**Pressure as a control on the lattice parameter a of Si3N4 (I-43d)**

We sought the pressure at which the lattice parameter a of Si3N4 (I-43d) reached 6.4200 Å to within 0.0050 Å, using TPSS calculations in VASP. The search was limited to the settings for which runs were possible, namely 0, 3, 6 and 12 GPa.

We started at 0 GPa, which gave 6.4661 Å.

The value was too high. Since pressure usually shortens the lattice parameters, the next run used 6 GPa, which gave 6.4187 Å.

This met the target of 6.4200 Å within the tolerance after two runs in total.

Interpolating between runs, exactly 6.4200 Å would have been reached at about 5.84 GPa.